## A wanted formation energy sought among crystals of space group Pc that contain oxygen

The search concerns 9 crystals of space group Pc that contain oxygen, of which one with a formation energy of −3.4258 eV/atom (within 0.0400 eV/atom) is wanted. Each formation energy is calculated separately with SevenNet-l3i5 in SevenNet 0.13.0. Earlier calculations give the following values of the mean nearest-neighbour distance for the candidates.

| candidate | mean nearest-neighbour distance (Å) |
|---|---|
| HfNbO4 | 2.081 |
| ZrGeO4 | 1.888 |
| HfTiO4 | 1.946 |
| HfSiO4 | 1.782 |
| ScTaO4 | 1.992 |
| ZrHfO4 | 2.083 |
| HfGeO4 | 1.885 |
| SiGeO4 | 1.655 |
| Li2AlGaO4 | 1.848 |

Earlier results for crystals of space group Pc that contain oxygen show that a larger mean nearest-neighbour distance mostly goes with a lower formation energy. This is used to guide the choice. As the first candidate, HfGeO4 is calculated, and its formation energy comes out as −2.5442 eV/atom. The result exceeds the target, and a candidate with a larger mean nearest-neighbour distance is therefore chosen, namely ZrHfO4 (2.083 Å). It yields −3.4499 eV/atom. The target is met by this crystal, so no further candidates are examined.